**Picking one of the crystals of four elements by its maximum zone-centre phonon frequency without LO shift**

Here we search 12 crystals of four elements for a maximum zone-centre phonon frequency without LO shift of 586.18 cm⁻¹. The tolerance is 20.00 cm⁻¹. We calculate one candidate after the other with PET-MAD-S 1.6 in UPET. The table below lists the volume per atom for every candidate, taken from earlier calculations.

```json
[
  {"candidate": "Hg3Pb3Te4Se2", "structure": "P3m1", "volume per atom (Å³)": 38.91},
  {"candidate": "Ba2TiMoO6", "structure": "P4/mmm", "volume per atom (Å³)": 12.96},
  {"candidate": "YGaInN3", "structure": "Imm2", "volume per atom (Å³)": 12.26},
  {"candidate": "CdHg3Te2S2", "structure": "P4/mmm", "volume per atom (Å³)": 24.98},
  {"candidate": "Ga3In3As2N4", "structure": "P3m1", "volume per atom (Å³)": 16.89},
  {"candidate": "AlGaIn2N4", "structure": "P2_1", "volume per atom (Å³)": 13.02},
  {"candidate": "CsCuSnN2", "structure": "P-4m2", "volume per atom (Å³)": 19.92},
  {"candidate": "NaSr2AsI2", "structure": "P-6m2", "volume per atom (Å³)": 35.53},
  {"candidate": "Si5Ge4SnC2", "structure": "Cm", "volume per atom (Å³)": 18.10},
  {"candidate": "Ti2VMoN4", "structure": "Cm", "volume per atom (Å³)": 9.45},
  {"candidate": "ZnPb2TeSe2", "structure": "I4/mmm", "volume per atom (Å³)": 27.70},
  {"candidate": "HfTi3P3C", "structure": "R3m", "volume per atom (Å³)": 14.61}
]
```

Earlier results for crystals of four elements show that those with a larger volume per atom mostly have a lower maximum zone-centre phonon frequency without LO shift. We use this to guide the choice. The first candidate is NaSr2AsI2. Its maximum zone-centre phonon frequency without LO shift comes out as 189.55 cm⁻¹. That is too low. So next we pick a crystal with a smaller volume per atom: CsCuSnN2, at 19.92 Å³. It gives 415.50 cm⁻¹. The result is too low. We move to a smaller volume per atom and take Ba2TiMoO6 (12.96 Å³). It gives 530.99 cm⁻¹. From the last two results, a straight line points to a volume per atom of roughly 9.63 Å³. We take Ti2VMoN4, with 9.45 Å³, as the closest. It gives 645.05 cm⁻¹. A straight line through the last two results puts the target at a volume per atom of about 11.26 Å³. Of the crystals left, YGaInN3 comes nearest, at 12.26 Å³. It gives 589.82 cm⁻¹. This is the crystal we were looking for.